# Which of the crystals that contain copper has the wanted mean nearest-neighbour distance

Which of 12 crystals that contain copper has a mean nearest-neighbour distance of 2.47 Å, within 0.01 Å? We calculate the mean nearest-neighbour distance one candidate at a time with PW91 in VASP. We start from the known mean atomic mass of all candidates:

| candidate | mean atomic mass (u) |
|---|---|
| LaCu2Si (R-3m) | 73.5 |
| Al3Ni2Cu (P4mm) | 43.6 |
| Cu2Pt (antifluorite) | 107.4 |
| Al2CuRu3 (P-3m1) | 70.1 |
| NbCu (NiAs type) | 78.2 |
| GaCuSeS (I2_12_12_1) | 61.1 |
| CuAuSn2 (P-3m1) | 124.5 |
| Cu2IN (C2) | 67.0 |
| Cu2AuSn3 (P-3m1) | 113.4 |
| ZrAlCu2 (Heusler) | 61.3 |
| Cu2AuBi3 (P-3m1) | 158.5 |
| AlCu2Ru (Heusler) | 63.8 |

Earlier results on crystals that contain copper guide the search. In that group, crystals whose mean atomic mass is higher mostly have a larger mean nearest-neighbour distance.

NbCu comes first. Its mean nearest-neighbour distance is 2.49 Å. The result exceeds the target. Next comes LaCu2Si, whose mean atomic mass is lower at 73.5 u, and it yields 2.60 Å. The rule of thumb fails for LaCu2Si: its result moves away from the target. The mean atomic mass is not all that counts, and the search continues. We need a lower mean atomic mass and take Al3Ni2Cu, with 43.6 u. It returns 2.47 Å. The result satisfies the target 2.47 Å, so the search ends here. It takes three runs.